We want a crystal with a mean nearest-neighbour distance of 2.69 Å, give or take 0.02 Å, from a set of 14 crystals of two elements. Each candidate gets its own HSE06 calculation in the unnamed code. The mean atomic mass of each candidate is known in advance and listed here.

| candidate | mean atomic mass (u) |
|---|---|
| VS (NiAs type) | 41.5 |
| Mg3N2 (R-3c) | 20.2 |
| Lu2C (R-3m) | 120.7 |
| Cd2Cu (antifluorite) | 96.1 |
| TaP (I4_1md) | 106.0 |
| ScSi2 (Cmcm) | 33.7 |
| PtPb2 (fluorite) | 203.2 |
| TaGe (P2_13) | 126.8 |
| Re3Sn (Pm-3n) | 169.3 |
| CoGe2 (fluorite) | 68.1 |
| Ta3Pt (Pm-3n) | 184.5 |
| Y3N2 (R-3m) | 58.9 |
| TaPd (CsCl type) | 143.7 |
| CdSe (R3m) | 95.7 |

We can use a trend seen before in crystals of two elements: a higher mean atomic mass mostly comes with a larger mean nearest-neighbour distance. It points to the next candidate.

The search opens with Lu2C, whose mean nearest-neighbour distance is 2.42 Å. That is below the target. A crystal with a higher mean atomic mass should help, so PtPb2 (203.2 u) is next, giving 2.92 Å. Drawing a straight line through the last two results, the target should lie near a mean atomic mass of 165.2 u. The closest remaining candidate is Re3Sn (169.3 u), which gave 2.59 Å. By a linear estimate, the target needs a mean atomic mass of about 179.6 u. Among the remaining crystals, Ta3Pt is closest at 184.5 u. Its result is 2.66 Å. After four runs, nothing fits. Judging from the results and the search rule, the mean atomic mass we need should lie between 184.5 u and 203.2 u, and no candidate left to try has a value there. Nearest was Ta3Pt, with 2.66 Å.